### A search among crystals of space group P-4m2 for a prescribed maximum zone-centre phonon frequency without LO shift

Which of 11 crystals of space group P-4m2 has a maximum zone-centre phonon frequency without LO shift of 172 cm⁻¹, within 10 cm⁻¹? To answer this, the maximum zone-centre phonon frequency without LO shift is calculated candidate by candidate at the r2SCAN level using VASP.

Earlier calculations provide the bulk modulus for every candidate, as summarised in the following table.

```
candidate    bulk modulus (GPa)
Si3Ge                      92.1
InBAs2                     83.3
In3AuP2Te2                 57.1
Cd2TeSe                    45.8
In3AuSb2Te2                45.3
CsKCdSe2                   26.2
AlInAs2                    67.3
Cd2SeS                     56.2
Si7Ge                      94.6
In3AgP2Te2                 53.0
In3CuP2Te2                 57.7
```

Earlier results for crystals of space group P-4m2 indicate that those with a higher bulk modulus mostly also have a higher maximum zone-centre phonon frequency without LO shift, and this trend guides the choice of candidates.

For the first candidate, CsKCdSe2, the calculated maximum zone-centre phonon frequency without LO shift is 142 cm⁻¹. Since the result lies below the target, the next candidate should have a higher bulk modulus. The choice is In3AuSb2Te2 (45.3 GPa), giving 179 cm⁻¹. This crystal therefore meets the criterion of 172 cm⁻¹, and the search concludes after two runs.